Target: a maximum zone-centre phonon frequency without LO shift of 840.72 cm⁻¹, within 20.00 cm⁻¹, among 15 crystals of four elements. Each candidate is calculated in turn using PET-OMat-S in UPET 0.3.1.

The mean nearest-neighbour distance of each candidate, from earlier calculations, is listed below.

| candidate | structure | mean nearest-neighbour distance (Å) |
|---|---|---|
| LaTaPb2O6 | Pmm2 | 2.0965 |
| Sc2AlIn3N6 | P31m | 2.0384 |
| Zr2Hf2TiN5 | R-3m | 2.2403 |
| MnFeNi4Pd2 | P-4m2 | 2.5816 |
| VNiSiGe | Pmn2_1 | 2.4402 |
| NbAlAgRu | I-4m2 | 2.7137 |
| HfTiVN3 | I4mm | 2.0744 |
| ZrNb2CN2 | I4/mmm | 2.2102 |
| AlFe3AuB7 | Pm | 1.9246 |
| MnGaPtOs | F-43m | 2.6518 |
| MnFeBi2O6 | R3 | 2.0786 |
| LaCeAl2Sn2 | P-6m2 | 2.8841 |
| NdFeAgSi3 | P-6m2 | 2.5832 |
| Ga3InBSb5 | R3m | 2.5934 |
| Sn2PbSe2S | P-3m1 | 2.9957 |

Earlier results for crystals of four elements show that those with a larger mean nearest-neighbour distance mostly have a lower maximum zone-centre phonon frequency without LO shift, which guides the choice.

Starting with Sc2AlIn3N6, the calculated maximum zone-centre phonon frequency without LO shift is 644.80 cm⁻¹.

Too low, so the search moves to a smaller mean nearest-neighbour distance and takes AlFe3AuB7, with 1.9246 Å. The result is 828.67 cm⁻¹.

Close enough to 840.72 cm⁻¹, so this crystal is the one looked for.